**Matching a wanted Young's modulus within crystals that contain molybdenum**

We search 13 crystals that contain molybdenum for a Young's modulus of 442.75 GPa, within 10.00 GPa. Each candidate is calculated in turn with PET-OMat-S in UPET 0.3.1. Earlier calculations give the formation energy of each candidate. The table lists these values.

| candidate | formation energy (eV/atom) |
|---|---|
| TaNbMo (P3m1) | -0.0742 |
| RuMo3Si8 (Cmmm) | -0.1938 |
| ZrNb2MoN4 (P3m1) | -0.9017 |
| MoPb2 (P6_222) | 0.7436 |
| WMoB (P3m1) | -0.1711 |
| HfWMo2N4 (P2/m) | -0.6727 |
| ZrMo2 (cubic Laves) | -0.1339 |
| Nb3Co2Mo (Fmm2) | -0.1121 |
| Ta2W2MoN5 (C2) | -0.6631 |
| RuMo5N6 (P-3m1) | -0.3074 |
| Mo2SiGe3 (Pm) | -0.1644 |
| TaCo3Ni3Mo (Pm) | -0.1757 |
| Hf3MoN4 (Imm2) | -1.3896 |

Earlier results for crystals that contain molybdenum show that those with a higher formation energy mostly have a lower Young's modulus. This guides the choice of candidate.

First comes MoPb2. Its result is 90.41 GPa. The value falls short of the target. A lower formation energy is called for. Ta2W2MoN5 has -0.6631 eV/atom and gives 444.00 GPa. This is the crystal that was looked for. The search took two runs.